The task is to find which of 13 crystals of space group P3m1 has an effective electron mass of 0.11 mₑ, within 0.02 mₑ. The effective electron mass is computed with PBEsol in the unnamed plane-wave code, one candidate at a time. The band gaps of the candidates, known from earlier calculations, are as follows:

```
candidate,band gap (eV)
HfSi3O8,4.61
AlGa5As2P4,0.38
NaSbTe2,0.44
HfSiSn2O8,2.86
ZrSi3O8,4.65
HfCdN2,1.11
KLuZnH6,0.87
MgZnS2,2.39
MgZn3Se4,1.41
Al6As5P,1.54
Ga2BSbAs2,0.70
Zn4TeSe2S,0.35
Ga3InP4,0.83
```

Earlier results for crystals of space group P3m1 show that those with a larger band gap mostly have a larger effective electron mass. We use this to guide the choice of the next candidate. First up is HfCdN2, with a calculated effective electron mass of 0.21 mₑ. To bring the value down toward the target, we try a smaller band gap. NaSbTe2, at 0.44 eV, gives 0.16 mₑ. Since the value is too high, the next choice is Zn4TeSe2S, whose band gap of 0.35 eV is smaller. It yields 0.11 mₑ. That meets the requirement, and this crystal is the one the search was after. The search took three runs.